# Adjusting the strain normal to the plane of GaAs (zinc blende) by biaxial strain in the (111) plane

This section follows a search for the biaxial strain in the (111) plane at which the strain normal to the plane of GaAs (zinc blende) equals -1.37 % within 0.20 %, using MS2 in VASP. It is worth keeping in mind that the runs are limited to a fixed set of settings, namely -3, -1.5, +1.5 and +3 %.

At -1.5 %, the starting point, the result is 0.76 %.
Our current result is too high. We know from physics that a crystal that is stretched in a plane usually gets thinner across it. This points to +1.5 % as the next setting, and the calculation gives -0.62 %.
A linear estimate based on the last two runs places the target at roughly +3.1 %. At +3 %, the closest setting we can use, the result is -1.39 %.
The result therefore meets the target of -1.37 % within the tolerance, and we end the search.